### Search among crystals that contain gallium for a target volume per atom

Among 14 crystals that contain gallium, one with a volume per atom of 12.13 Å³, within 0.60 Å³, was sought. Each candidate was calculated in turn with MACE-MPA-0 in MACE 0.3.16.

The table below lists the known mean atomic mass of each candidate.

| candidate | mean atomic mass (u) |
|---|---|
| AlGa4P5 (R3m) | 46.1 |
| GaIn2FeTe6 (P-6m2) | 112.1 |
| Lu3Ga5Ni (P-62m) | 103.6 |
| GaPb3PO7 (P6_3mc) | 69.5 |
| TaGaN2 (P3m1) | 69.7 |
| SrGa2 (P6/mmm) | 75.7 |
| Ga5Sb3As2 (R3m) | 86.4 |
| Ga4PN3 (Pm-3m) | 44.0 |
| Mn2GaCdNi4 (R-3m) | 65.8 |
| AlGa7As8 (Pm) | 69.7 |
| TaNb3Ga4O16 (C2) | 41.4 |
| GaAl3As4 (P-43m) | 56.3 |
| GaInCu2O4 (P2/m) | 47.0 |
| Al4Ga4As5N3 (Pm) | 50.2 |

The choice was guided by earlier results for crystals that contain gallium, in which a higher mean atomic mass mostly went with a larger volume per atom.

For GaPb3PO7, the first candidate, the volume per atom came out as 17.43 Å³. Too high, so the search moved to a lower mean atomic mass, choosing GaInCu2O4 at 47.0 u. It gave 12.90 Å³. From the last two results, a linear estimate placed the target near a mean atomic mass of 43.2 u. The candidate closest to this, Ga4PN3 with 44.0 u, gave 11.78 Å³. This crystal met the target within the tolerance, so the search ended here.